Density of NbWO4 (I-4m2) as a function of biaxial strain in the (001) plane

For NbWO4 (I-4m2), the density should be 8.08 g/cm³, within 0.02 g/cm³. Which biaxial strain in the (001) plane gives this? PBE calculations in VASP 6.6.1 are used to find out. The choice of setting is limited to 0, +0.8, +1.6 and +2.4 %.

We begin at 0 % and get 8.20 g/cm³. The value so far is too high. We know that stretching a crystal usually lowers its density. So the next setting is +1.6 %. It gives 7.97 g/cm³.

A linear estimate from the last two runs gives about +0.83 %. The closest setting we can use is +0.8 %. The result is 8.08 g/cm³. The value lies within the tolerance, so we stop.